Tuning the band gap of Al2SbAs (P-4m2) by strain along [100] under uniaxial stress

At which strain along [100] under uniaxial stress does the band gap of Al2SbAs (P-4m2) reach 0.50 eV, within 0.01 eV? PBEsol calculations in VASP answer this. The entries for this crystal cover -3, -2, -1 and 0 % and no other settings.

The first run, at -1 %, gives 0.57 eV.

The value is above the target. With one point the direction is unknown, so the next run is at -3 %, giving 0.42 eV.

Drawing a straight line through the last two runs puts the target near -1.9 %. The closest available setting is -2 %, which gives 0.50 eV.

This is within the tolerance of the target, and the search ends after three runs.

The table below gives every run in the order it was made.

```
strain (%)	band gap (eV)
-1	0.57
-3	0.42
-2	0.50
```